# Selection among crystals of space group R3c by minimum direct gap

Among 12 crystals of space group R3c, which one has a minimum direct gap of 2.56 eV, to within 0.20 eV? Candidates are calculated one after the other with HSE06 in VASP.

The mean atomic mass is already known for each candidate and is listed in the following table.

| candidate | mean atomic mass (u) |
|---|---|
| MgTiO3 | 24.0 |
| AlGaO3 | 28.9 |
| BiFeO3 | 62.6 |
| ScAlO3 | 24.0 |
| InBiO3 | 74.4 |
| LiTaS3 | 56.8 |
| LiTaSe3 | 85.0 |
| AlBiO3 | 56.8 |
| AlInO3 | 38.0 |
| LiTaO3 | 47.2 |
| ZnSnO3 | 46.4 |
| LiNbO3 | 29.6 |

The selection of candidates is guided by earlier results for crystals of space group R3c, in which a higher mean atomic mass mostly goes with a smaller minimum direct gap. The first calculation is carried out for ScAlO3 and yields a minimum direct gap of 6.81 eV. As the result is too high, a candidate with a higher mean atomic mass is taken next. For InBiO3 (74.4 u), the calculation gives 4.56 eV. This is too high, so a crystal with a higher mean atomic mass is chosen next: LiTaSe3, with a mean atomic mass of 85.0 u. It gives 1.53 eV. After three runs, the workflow stops with no result in the required range. The selection rule, applied to the values computed so far, indicates a mean atomic mass between 74.4 u and 85.0 u for the wanted crystal. None of the candidates not yet computed lies in this range. The value closest to it is 1.53 eV, obtained for LiTaSe3.